# SnPb4Se2S3 (I4mm): volume per atom against strain along [100] under uniaxial stress

Runs in UPET 0.3.1 with PET-OMat-S are used to find the strain along [100] under uniaxial stress at which the volume per atom of SnPb4Se2S3 (I4mm) comes to 27.905 Å³, to within 0.009 Å³. The choice is restricted to -0.5, 0, +0.5 and +1 %.

The first run, at 0 %, gives 27.925 Å³. −0.5 % is tried next because the value so far is too high and stretching a crystal usually gives it more volume. The result is 27.881 Å³. The search ends without a match. −0.5 % and 0 % are neighbours among the available settings, and their results bracket 27.905 Å³, yet both fall outside the tolerance. The closer one is 0 %, with 27.925 Å³. Linear interpolation puts the target at about −0.23 %.